## Which pressure gives SrLi2SnS4 (I-42m) the wanted maximum zone-centre phonon frequency without LO shift

The goal is the pressure at which SrLi2SnS4 (I-42m) has a maximum zone-centre phonon frequency without LO shift of 409.6 cm⁻¹, to within 3.0 cm⁻¹. Runs use PBEsol in the unnamed code. The calculations can be run at 0, 1, 2 and 3 GPa and at no other settings.

We start at 0 GPa and obtain 372.4 cm⁻¹. Since the first run already sat at the end of the range and fell short of the target, only settings on one side are left. Next is 2 GPa: 401.1 cm⁻¹.

A straight line through the two latest runs hits the target near 2.6 GPa, so the next run is at 3 GPa. It gives 414.3 cm⁻¹. No setting reaches the target. 2 GPa and 3 GPa are neighbouring settings whose results bracket 409.6 cm⁻¹, but neither lies within the tolerance. The closer one is 3 GPa, with 414.3 cm⁻¹. A straight line between the two results reaches the target at about 2.6 GPa.